### Finding the biaxial strain in the (001) plane that gives Cu3HgC (Pm-3m) the wanted density

Using MACE-MPA-0 in MACE, we looked for the biaxial strain in the (001) plane at which the density of Cu3HgC (Pm-3m) comes to 10.15 g/cm³, allowing a deviation of 0.03 g/cm³. The available runs are restricted to -2.4, -1.2, 0, +1.2 and +2.4 %, and intermediate settings were not computed.

The search began at 0 %, where the value is 10.45 g/cm³. The value so far is too high, and since stretching a crystal usually lowers its density, the next run moved to +1.2 %, which gave 10.31 g/cm³.

A linear estimate from the last two runs points to about +2.6 %. We used +2.4 %, as near to this as possible, and found 10.15 g/cm³. The result falls within the tolerance, so no further runs are needed. In total the search took three runs.